Using strain along [010] under uniaxial stress to adjust the volume per atom of TiTaNbN3 (Imm2)

The question is this. At which strain along [010] under uniaxial stress does the volume per atom of TiTaNbN3 (Imm2) reach 10.239 Å³, within 0.007 Å³? We answer it with calculations using PBEsol in SIESTA. The available settings are limited to -0.5, 0, +0.5 and +1 %. Other settings cannot be computed.

Our first run is at 0 %. It yields 10.192 Å³. Here the result is too low. Since stretching a crystal usually gives it more volume, we can tell where to look rather than guess. The next run uses +1 %, and it yields 10.260 Å³.

The last two runs define a straight line. It meets the target at about +0.69 %, so we take the nearest setting, +0.5 %. The result is 10.225 Å³. We have now tried +0.5 % and +1 %, which sit next to each other among the settings. Their results lie on either side of 10.239 Å³, but neither is close enough. The best we can report is +0.5 %, with 10.225 Å³. A straight line between the two points meets the target at roughly +0.70 %.

For reference, all of these runs are collected in the table that follows. They appear in the order in which they were carried out.

| strain (%) | volume per atom (Å³) |
|---|---|
| 0 | 10.192 |
| 1 | 10.260 |
| 0.5 | 10.225 |